Which of 11 crystals of space group R3 has a band gap of 2.496 eV, within 0.100 eV? The band gap is calculated for one candidate at a time with TPSS in VASP 6.6.1. Structures had previously been relaxed with PBEsol.

The mean atomic mass of each candidate is already known:

| candidate | mean atomic mass (u) |
|---|---|
| Fe3RuPb4 | 137.18 |
| LiNbO3 | 29.57 |
| ScAl2InO6 | 30.97 |
| Fe3RuC4 | 39.58 |
| SrSnSb | 109.36 |
| SrTiFe2O6 | 34.32 |
| Zr3Si3N8 | 33.57 |
| BaTiFe2O6 | 39.29 |
| Co4Si3Ge | 49.08 |
| Li2TaSbO6 | 41.26 |
| Al3GaO6 | 24.67 |

In earlier results for crystals of space group R3, those with a higher mean atomic mass mostly showed a smaller band gap. Candidates are chosen with this in mind. For SrSnSb, the first candidate, the band gap comes out as 0.000 eV. Too low, so the search turns to a lower mean atomic mass, choosing Co4Si3Ge (49.08 u), which gives 0.000 eV. To raise the result, LiNbO3, with a lower mean atomic mass of 29.57 u, is calculated next: 2.518 eV. This meets the target of 2.496 eV within the tolerance, so the crystal is the one looked for.